## Searching crystals that contain phosphorus for a target elastic constant C11

We searched 16 crystals that contain phosphorus for one with an elastic constant C11 of 301 GPa, within 10 GPa. Each candidate was calculated in turn with PET-OMAD-S in UPET 0.3.1. The candidates and their volume per atom, taken from earlier calculations, are given below.

<table>
<tr><th>candidate</th><th>structure</th><th>volume per atom (Å³)</th></tr>
<tr><td>BaSrPI</td><td>R3m</td><td>36.019</td></tr>
<tr><td>NaPN2</td><td>I-42d</td><td>10.833</td></tr>
<tr><td>Ag6SbPS6</td><td>R3</td><td>20.731</td></tr>
<tr><td>VPO4</td><td>I4_1/a</td><td>8.670</td></tr>
<tr><td>TaNbP2</td><td>P4/mmm</td><td>15.847</td></tr>
<tr><td>In3As2P</td><td>P3m1</td><td>27.276</td></tr>
<tr><td>Na3PSe4</td><td>I-43m</td><td>23.630</td></tr>
<tr><td>Al3In3PN5</td><td>P3m1</td><td>14.029</td></tr>
<tr><td>Y2AlP3</td><td>P-6m2</td><td>20.353</td></tr>
<tr><td>Al3InP4</td><td>P-4m2</td><td>21.590</td></tr>
<tr><td>AlIn4AsP4</td><td>R3m</td><td>24.890</td></tr>
<tr><td>SrMg2AsP</td><td>P4mm</td><td>26.618</td></tr>
<tr><td>ScAlP2</td><td>R-3m</td><td>17.102</td></tr>
<tr><td>Ca2ZnP2</td><td>I4/mmm</td><td>25.038</td></tr>
<tr><td>In8Sb4As3P</td><td>P3m1</td><td>30.962</td></tr>
<tr><td>AlIn2AsP2</td><td>I-4m2</td><td>24.457</td></tr>
</table>

Earlier results for crystals that contain phosphorus show that those with a larger volume per atom mostly have a lower elastic constant C11. We used this to guide the choice.

1. The first candidate is AlIn2AsP2. Its elastic constant C11 is 115 GPa.
2. The value is too low. The next candidate, NaPN2, has a smaller volume per atom of 10.833 Å³ and gives 301 GPa.

The result lies within the tolerance. This crystal is the one sought for a target of 301 GPa, found after two runs.